Among 11 crystals of space group R3, is there one whose Debye temperature comes to 613 K, within 10 K? The Debye temperature of each candidate is worked out in turn, using PBE in VASP. Each candidate comes with a known mean atomic mass, listed here:

```
candidate   mean atomic mass (u)
Mg2HfGeO6                  39.57
TaWMoN3                    83.79
Co3PdSi4                   49.44
Mg2TiGeO6                  26.51
LaScAlBiO6                 51.58
Al5GaN6                    24.06
Mg2ZrGeO6                  30.85
ScAl2InO6                  30.97
Lu2AlGaO6                  54.26
NaTiAgWO6                  45.86
AlIn3O6                    46.74
```

Earlier results for crystals of space group R3 show that those with a higher mean atomic mass mostly have a lower Debye temperature, which helps to guide the choice.

We start with AlIn3O6, which gives 486 K.

The last result is too low. Going to a lower mean atomic mass means ScAl2InO6, with 30.97 u, and its result is 666 K.

A straight line through the last two results puts the target at a mean atomic mass of about 35.61 u. The nearest of the remaining candidates is Mg2HfGeO6, at 39.57 u, and it gives 543 K.

So the search stops short. Taken together with the rule that has guided it, the results so far place the wanted mean atomic mass between 30.97 u and 39.57 u, and not one of the candidates left to try lies there. Of everything calculated, ScAl2InO6 came nearest, with 666 K.